**Finding the biaxial strain in its plane at which Hf4PtTeSeS8 (single layer) reaches a target minimum direct gap**

This section seeks the biaxial strain in its plane that brings the minimum direct gap of Hf4PtTeSeS8 (single layer) to 0.45 eV, within 0.01 eV. The calculations are done with PBE in the unnamed code. Within this work, runs are possible at 0, +0.75, +1.5 and +2.25 % and at no other settings.

At +1.5 %, the first run yields 0.37 eV. This is too low, and a single run does not show which way to go, so a second run is made at 0 %. It gives 0.17 eV. According to a linear estimate from the last two runs, the target lies near +2.10 %. The closest available setting, +2.25 %, gives 0.46 eV. Since this result is close enough to the target of 0.45 eV, the search ends.